At which pressure does the density of Hf2TiVN4 (P4mm) reach 10.38 g/cm³, within 0.01 g/cm³? This was determined by r2SCAN calculations in VASP 6.6.1. Runs can be carried out at 0, 2, 4 and 8 GPa and at no other settings.

A first calculation at 0 GPa gives a value of 10.10 g/cm³. The result up to this point is too low. Given that pressure raises the density, the setting 2 GPa is taken next, and it gives 10.17 g/cm³. According to a straight line through the last two values, the target should be met at roughly 8.0 GPa. The run at 8 GPa, the nearest setting available, gives 10.38 g/cm³. As this lies within the tolerance around the target value, 10.38 g/cm³, the search stops here after three runs.

The runs described above are listed below in the order in which they were carried out.

```
pressure (GPa)  density (g/cm³)
0                         10.10
2                         10.17
8                         10.38
```